Target: a volume per atom of 10.72 Å³ (within 0.01 Å³) for HfSi2SnO8 (I-4m2). The biaxial strain in the (001) plane is varied and each setting is calculated with PBEsol in VASP. Calculations are available only at -1.5, -1, -0.5 and 0 %.

First run: -1.5 %, giving 10.51 Å³.

So far the value is too low. It is known that stretching a crystal usually gives it more volume. Accordingly -0.5 % is tried next and yields 10.65 Å³.

The last two results, joined by a straight line, point to about 0.00 %. At 0 %, the nearest setting, the result is 10.72 Å³.

With this run the target of 10.72 Å³ is reached within the tolerance, after three runs in all.